Solution: choosing the biaxial strain in the (110) plane that gives RbHf2GaO6 (P4/mmm) its wanted band gap

Question: which biaxial strain in the (110) plane gives RbHf2GaO6 (P4/mmm) a band gap of 1.37 eV, within 0.01 eV? It is answered by runs with PBEsol in VASP. Only the following settings are available: 0, +1.5, +3 and +4.5 %.

At 0 %, the first run gives 1.65 eV. Result of the first run: too high, at an extreme setting. That leaves the settings on one side only. Next: +1.5 %, which gives 1.55 eV. Next comes +4.5 %, the available setting nearest to +4.2 %, where a straight line through the last two runs reaches the target. It gives 1.37 eV. Since this lies within the tolerance of the target value, no further runs are needed.